Target: a Young's modulus of 93 GPa, within 6 GPa, among 15 crystals that contain gallium. Method: PET-MAD-S 1.6 in UPET, one candidate per run. For each candidate, the table lists the formation energy obtained in earlier calculations.

```
candidate	formation energy (eV/atom)
Ga2InSb3 (Imm2)	-0.23
ScGa4In3N8 (P1)	-0.56
Al4Ga2In2As5N3 (Pm)	-0.41
Ga2InB2As5 (I-4m2)	-0.08
Ga4In2Sb4AsP (P3m1)	-0.29
AlGaRh2 (P-3m1)	-0.96
Ga5InP6 (Cm)	-0.47
Ga3InSb2N2 (R3m)	0.11
Ga2In3As2P3 (Cm)	-0.40
Ga2InSbAs2 (Imm2)	-0.32
YAl2GaN4 (P-42m)	-1.23
AlGa6InAs8 (I-42m)	-0.45
ScAl2GaN4 (P3m1)	-1.41
Ti2GaC (R-3m)	-0.87
Th3AlGa2Rh3 (Amm2)	-0.98
```

A guide for the search comes from earlier results for crystals that contain gallium. Within this group, a higher formation energy mostly goes with a lower Young's modulus.

We start with Ga5InP6. Its Young's modulus comes out as 115 GPa.

The result lies above the target, which points to a higher formation energy. The next candidate is Ga2InSbAs2, with -0.32 eV/atom, and it gives 78 GPa.

Assuming a linear relation through the last two results, the target corresponds to a formation energy of about -0.38 eV/atom. The remaining candidate closest to this is Ga2In3As2P3, with a formation energy of -0.40 eV/atom, and it yields 90 GPa.

With this the search is complete. This crystal meets the target of 93 GPa within the tolerance.